### Search over biaxial strain in the (001) plane for a chosen volume per atom of Al2SnO5 (P-1)

This search sought the biaxial strain in the (001) plane giving Al2SnO5 (P-1) a volume per atom of 10.881 Å³, within 0.020 Å³. All runs used PBE with GPAW. Runs were possible only at -1.6, -0.8, 0, +0.8 and +1.6 %.

The search started at 0 %, which gave 10.996 Å³.

The value so far was too high. Since stretching a crystal usually gives it more volume, the next run used −0.8 %, which gave 10.894 Å³. The result fell inside the tolerance, so no further runs were made. The search took two runs.